The runs below search for the biaxial strain in the (110) plane that gives BaSrHf2O6 (P4/mmm) a band gap of 3.47 eV, allowing 0.01 eV either way. They were done with PBEsol in VASP. Calculations exist at 0, +0.5, +1 and +1.5 %. Settings in between were not run.

The search starts at +0.5 %, where the result is 3.53 eV. Too high so far. A second point is needed to find the direction, and the run at +1.5 % gives 3.41 eV. From a straight line through the last two points, the target lies at about +1.00 %. The run at +1 %, which is closest to that, gives 3.47 eV. Since this falls within the tolerance, the search is complete.